Calculations with LDA in ABINIT were made to find at which pressure the mean nearest-neighbour distance of W (bcc) would come to 2.707 Å, with a tolerance of 0.001 Å. No settings other than 0, 2, 4 and 8 GPa could be used for the runs.

The first run, at 0 GPa, gave 2.712 Å. Because pressure usually brings the atoms closer together, and the value up to this point was too high, 2 GPa was taken as the next setting. It yielded 2.707 Å. With this value inside the tolerance, the search was complete after two runs.